Among 10 crystals that contain tantalum, the workflow seeks one with a density of states near the Fermi level within 0.02 states/eV per atom of 0.52 states/eV per atom, calculating the density of states near the Fermi level with PBEsol in VASP for one candidate at a time.

The following mean nearest-neighbour distances come from earlier calculations on the candidates.

```
candidate	mean nearest-neighbour distance (Å)
Ti2TaC2N (P-3m1)	2.150
TaPt (Pmma)	2.776
HfTiTaNbN4 (P2/m)	2.174
ZrHf2TaSi4 (Pmmm)	2.668
TaNbSiC (R3m)	2.310
TaWGe (I4mm)	2.744
TaAlCu (Imma)	2.591
ZrTa3Si4 (Pmmm)	2.614
Ta2Nb2VC5 (R3m)	2.180
TaNb3As2P2 (C2)	2.540
```

For crystals that contain tantalum, the density of states near the Fermi level is mostly higher where the mean nearest-neighbour distance is larger, according to earlier results. The next candidate is chosen on this basis.

The first candidate is TaWGe, with a density of states near the Fermi level of 0.73 states/eV per atom. Too high. A candidate with a smaller mean nearest-neighbour distance is next, TaAlCu (2.591 Å), which gives 0.52 states/eV per atom. This crystal is the one sought, and the search ends.